This section searches 8 crystals of space group P6_3/m for a Debye temperature of 230.5 K within 7.0 K, calculating one candidate at a time with PET-MAD-S 1.6 in UPET.

For all candidates the mean atomic mass is available in advance. It is listed below.

```
candidate  mean atomic mass (u)
Nb3S4                        58
Nb3Te4                      113
Si3As3N                      46
Hf3Ru2                      148
BaMo3Te3                    115
Sc3Ru2                       67
Sn3P4                        69
Nb3Se4                       85
```

In earlier results for crystals of space group P6_3/m, the mean atomic mass and the Debye temperature mostly move in opposite directions, a higher mean atomic mass corresponding to a lower Debye temperature. This trend directs the search. For Hf3Ru2, the first candidate, the calculation gives 197.3 K. Too low a result calls for a lower mean atomic mass. The candidate BaMo3Te3, at 115 u, gives 205.0 K. Since the value is too low, the search moves to a lower mean atomic mass and takes Nb3Te4 (113 u), which yields 230.0 K. The crystal sought has thereby been found, after three runs in total.